### Search among crystals of space group Pc for a target band gap

The band gap of 12 crystals of space group Pc is calculated one by one with PBE0@PBE in GPAW until one comes to 4.27 eV within 0.20 eV. All crystal structures are those relaxed with PBEsol before the present runs. For every candidate the mean atomic mass is available beforehand:

| candidate | mean atomic mass (u) |
|---|---|
| ZrHfSe4 | 97.60 |
| Zn2SiGeN4 | 35.94 |
| ZrHfS4 | 66.33 |
| Ga4As3P | 66.83 |
| Mg2SiGeN4 | 25.67 |
| HfGeO4 | 52.52 |
| HfSnS4 | 70.91 |
| Al3InO6 | 29.18 |
| SnSiO4 | 35.13 |
| MgZnPI | 61.89 |
| Ga3InO6 | 42.00 |
| Cs2H2SeSO8 | 36.20 |

The candidates are crystals of space group Pc. Earlier results for crystals of space group Pc indicate that a higher mean atomic mass mostly comes with a smaller band gap, and this guides which candidate is tried. First candidate: Ga4As3P, giving 2.32 eV. Below target, so a lower mean atomic mass is needed. Ga3InO6, at 42.00 u, gives 4.22 eV. This crystal is the one that was looked for. No further candidates are checked.